Among 12 crystals that contain cadmium, the one with a band gap of 1.37 eV, within 0.08 eV, was sought by calculating one candidate after another with HSEsol in VASP. Before these calculations, all structures were relaxed with r2SCAN.

For every candidate, the table below gives the mean atomic mass, which was known beforehand.

```
candidate,structure,mean atomic mass (u)
Cd5Se2S3,R3m,81.62
Cd3Te2Se,Imm2,111.90
CdSe,wurtzite,95.69
Zn4CdO5,I-4m2,45.39
CdSe,zinc blende,95.69
Cd4SeS3,Pm,78.10
Zn3CdSe2S2,P3m1,66.33
Cd3As2,Pn-3m,97.41
CdPb3Te4,Imma,155.55
MgZnCdO3,Cm,41.68
MgZnCd2O4,P1,47.31
Cd3Pb3Se4S2,P4mm,111.57
```

Since earlier results for crystals that contain cadmium mostly pair a higher mean atomic mass with a smaller band gap, candidates were chosen with this in mind.

Zn3CdSe2S2 is taken first, and its band gap comes to 2.26 eV.

The value is too high, which points to a crystal with a higher mean atomic mass, and Cd3Pb3Se4S2, whose mean atomic mass is 111.57 u, yields 0.16 eV.

A linear estimate from the two latest results places the target near a mean atomic mass of 85.50 u, so Cd5Se2S3, whose mean atomic mass of 81.62 u is the closest among those remaining, is next. It gives 1.49 eV.

Being too high, the result leads to CdSe (wurtzite), a candidate with a higher mean atomic mass of 95.69 u. Its calculation gives 1.42 eV.

That matches 1.37 eV within the tolerance, so this crystal is the one being looked for.